Which of 15 crystals that contain selenium has a density of 7.9 g/cm³ within 0.1 g/cm³? To answer this, the density was calculated candidate by candidate using TPSS in VASP 6.6.1.

The candidates and their known values of mean atomic mass are given in the table below.

```
candidate           mean atomic mass (u)
CdSe (zinc blende)                 95.69
SnPbSe2 (P4/mmm)                  120.96
Sr2PdSe3 (Immm)                    86.43
Bi2Sb2Te5Se (Pm)                  137.85
PbSe2 (I4/mcm)                    121.71
MgZnCd8Se10 (Pm)                   88.93
Mg2HgSeS2 (P3m1)                   65.38
BaSe (rock salt)                  108.15
WSe3 (ReO3 type)                  105.19
HfSe2 (Pca2_1)                    112.14
In2Ni3Se2 (R-3m)                   80.52
PbSe (rock salt)                  143.09
Al2TeSe (P4/mmm)                   65.13
Pb4SeS3 (Pm-3m)                   125.49
ZnCd4Se5 (R3m)                     90.99
```

Within crystals that contain selenium, earlier results link a higher mean atomic mass to a higher density in most cases. The candidates were chosen on this basis.

1. First, Al2TeSe was calculated. The result is 5.2 g/cm³.
2. The value lies below the target. BaSe, whose mean atomic mass is higher at 108.15 u, was calculated next and gives 4.9 g/cm³.
3. BaSe moved the result away from the target. The mean atomic mass thus does not fully govern the outcome, and the search was continued. To raise the result, a candidate with a higher mean atomic mass was selected: PbSe, with 143.09 u. It gives 8.0 g/cm³.

With this result within the tolerance, the search is complete. It required three runs.